The aim is to find the biaxial strain in the (001) plane at which Ge3SnO8 (Pmmm) attains a density of 6.76 g/cm³ (tolerance 0.03 g/cm³). Calculations with PET-MAD-S 1.6 in UPET 0.3.1 are used to answer this. Results can be obtained at -3, -1.5, 0, +1.5 and +3 %. Intermediate or additional settings are not available.

The search begins at 0 %, which gives 6.40 g/cm³. At this stage the result is too low. It is known that stretching a crystal usually lowers its density. The search therefore moves to -1.5 %, where the value is 6.57 g/cm³. A linear estimate from the last two results places the target near -3.2 %. At -3 %, the closest setting available, the value is 6.74 g/cm³. This lies within the tolerance, and the search ends here.